Using MACE-MPA-0 in MACE 0.3.16, we search for the pressure at which FeCo (CsCl type) has a mean nearest-neighbour distance of 2.43 Å, to within 0.01 Å. Calculations are available only at 0, 3, 6 and 12 GPa.

The first run, at 0 GPa, gives 2.47 Å. The value so far is too high. Since pressure usually brings the atoms closer together, the next run used 6 GPa, which gave 2.45 Å. From the last two runs, a linear estimate puts the target at about 12.0 GPa. The closest available setting is 12 GPa, which gives 2.43 Å. With this, the search for 2.43 Å is complete after three runs.